**Selecting a crystal by maximum atomic spin moment among crystals that contain palladium**

Here, 12 crystals that contain palladium are candidates, and the task is to find one whose maximum atomic spin moment is 0.77 μB, within 0.10 μB. Maximum atomic spin moment is calculated for each in turn with revPBE in FLEUR. All calculations start from structures relaxed with PBE. The table below lists the density of states near the Fermi level of each candidate, taken from earlier calculations.

```
candidate  structure  DOS within 0.2 eV of the Fermi level (states/eV per atom)
Fe3NiPdPt       Pmm2                                                        0.6
FePd            R-3m                                                        0.9
Mn2CoPd       P4/mmm                                                        0.5
MnFePd6       P4/mmm                                                        0.7
Ni2Pd      CdI2 type                                                        1.6
Mn2PdIr       P4/mmm                                                        0.7
FePd          P4/mmm                                                        0.7
NiPd            R-3m                                                        1.6
Mn2PdRh       P4/mmm                                                        0.5
Mn3NiPdPt       Pmm2                                                        0.5
CoNi2Pd        F-43m                                                        1.2
Fe3Co2Pd        Cmmm                                                        0.9
```

In earlier results for crystals that contain palladium, crystals with a higher density of states near the Fermi level mostly show a smaller maximum atomic spin moment, and the candidates are chosen accordingly. For the first candidate, MnFePd6, the result is 3.90 μB. Ni2Pd follows, as its density of states near the Fermi level of 1.6 states/eV per atom is higher and the last result was too high. The result is 0.79 μB. With the target of 0.77 μB met within the tolerance, this crystal is the one that was looked for.